# Finding the strain along [11-20] under uniaxial stress at which LiTaO3 (R3c) reaches a target density

Calculations with r2SCAN in the unnamed plane-wave code are used to find the strain along [11-20] under uniaxial stress that brings the density of LiTaO3 (R3c) to 7.51 g/cm³, within 0.01 g/cm³. Calculations can be done at -1.5, -0.75, 0, +0.75 and +1.5 % and at no other setting.

The search begins at 0 %, with a result of 7.45 g/cm³. It is known that stretching a crystal usually lowers its density. With the current value too low, the search continues at -1.5 %, which yields 7.52 g/cm³. This agrees with 7.51 g/cm³ to within the tolerance, and the search is complete. By interpolation between the runs, exactly 7.51 g/cm³ corresponds to about -1.286 %.